This study seeks the biaxial strain in the (001) plane that brings the volume per atom of AlInAs2 (P-4m2) to 27.086 Å³, within 0.040 Å³, by means of PBE calculations with VASP. Runs could be performed exclusively at 0, +1, +2 and +3 %, and no intermediate settings were considered.

An initial calculation at 0 % yields 26.349 Å³. The current value is too low. As stretching a crystal usually gives it more volume, the appropriate next setting is +2 %, for which the calculation returned 26.843 Å³. The straight line through the preceding two runs meets the target at roughly +3.0 %. At the nearest available setting, +3 %, the result is 27.075 Å³. With this result inside the tolerance, the search is complete after three runs in total.